The question taken up next concerns Si3N4 (P6_3/m): which pressure gives it a lattice parameter a of 7.5553 Å, to within 0.0040 Å? It is settled by calculations with r2SCAN in VASP. Calculations are available at 0, 2.5, 5 and 7.5 GPa and at no other settings.

We begin at 7.5 GPa, where the calculation yields 7.5313 Å. The value so far is too low. Since pressure usually shortens the lattice parameters, the next setting is 2.5 GPa, which gives 7.5792 Å. A linear estimate from the last two results puts the target near 5.0 GPa. The closest setting that can be used is 5 GPa, where the result is 7.5548 Å. Here the result agrees with the target of 7.5553 Å to within the tolerance, and the search closes after three runs.